## The formation energy of crystals that contain barium and the search for a target value

This part of the report searches 11 crystals that contain barium for one with a formation energy of −2.041 eV/atom, within 0.100 eV/atom, and the formation energy of each candidate is calculated in turn with WC in GPAW.

The volume per atom of each candidate is already known from earlier calculations and is listed in the table below.

<table>
<tr><th>candidate</th><th>structure</th><th>volume per atom (Å³)</th></tr>
<tr><td>BaTiO3</td><td>P4mm</td><td>12.8</td></tr>
<tr><td>Ba3PbO4</td><td>Amm2</td><td>20.3</td></tr>
<tr><td>Ba2ZrSnO6</td><td>Fm-3m</td><td>14.3</td></tr>
<tr><td>BaTiSe3</td><td>Amm2</td><td>25.3</td></tr>
<tr><td>BaSrHf2O6</td><td>Fm-3m</td><td>14.2</td></tr>
<tr><td>BaMgSi</td><td>P4/nmm</td><td>27.5</td></tr>
<tr><td>BaTeO3</td><td>P2_1/m</td><td>18.2</td></tr>
<tr><td>Ba3SnO4</td><td>Amm2</td><td>19.9</td></tr>
<tr><td>BaHgTe2</td><td>R-3m</td><td>34.5</td></tr>
<tr><td>Ba2NaLiPd2H6</td><td>P-3m1</td><td>14.9</td></tr>
<tr><td>Ba3CdO4</td><td>Amm2</td><td>19.9</td></tr>
</table>

For crystals that contain barium, earlier results indicate that a larger volume per atom usually goes together with a higher formation energy. This helped in deciding which candidate to try.

The search begins with BaHgTe2, for which the calculation gives −0.767 eV/atom. As this is too high, a crystal with a smaller volume per atom was needed, so BaTiSe3 (volume per atom of 25.3 Å³) came next and gave −1.461 eV/atom. A straight line through the last two results puts the target at a volume per atom of about 17.6 Å³. Of the remaining candidates, BaTeO3 comes closest with 18.2 Å³, and it gives −1.997 eV/atom. As this falls within the allowed deviation from −2.041 eV/atom, this crystal is the one that was sought, and the search stopped here.